Pressure required for a given lattice parameter c in NbNiSi2Ge2 (C2)

Task: find the pressure at which NbNiSi2Ge2 (C2) has a lattice parameter c of 4.9710 Å (tolerance 0.0070 Å). Calculations are run with PET-OMAD-S in UPET. Runs are possible only at the following settings: 0, 5, 10 and 20 GPa.

A first run at 0 GPa gives 5.0130 Å. Result so far: too high. It is known that pressure usually shortens the lattice parameters. Accordingly, 5 GPa was run next and gave 4.9708 Å. The target of 4.9710 Å is met at 5 GPa (4.9708 Å). Total: two runs. For exactly 4.9710 Å, interpolation between runs gives about 4.98 GPa.